The goal is a lattice parameter c of 7.3707 Å for Fe4Ni7Pt5 (Cmm2), within 0.0040 Å. We vary the share of Fe replaced by Mn and calculate with PBEsol in the unnamed plane-wave code. Calculations are available only at 0, 25, 50, 75 and 100 %.

The search begins at 75 %, with a result of 7.3804 Å. Too high so far. With one run, the way is unclear. We test 100 %, which gives 7.3814 Å. The result moved away from the target. A run on the other side, at 25 %, yields 7.3419 Å. The results at 25 % and 75 % lie on either side of the target. A run at 50 % gives 7.3624 Å. Results for 50 % and 75 % enclose the target of 7.3707 Å. These settings are neighbours, and both miss the tolerance. The best result is 7.3624 Å, for 50 %. Interpolating linearly gives an estimate of about 62 %.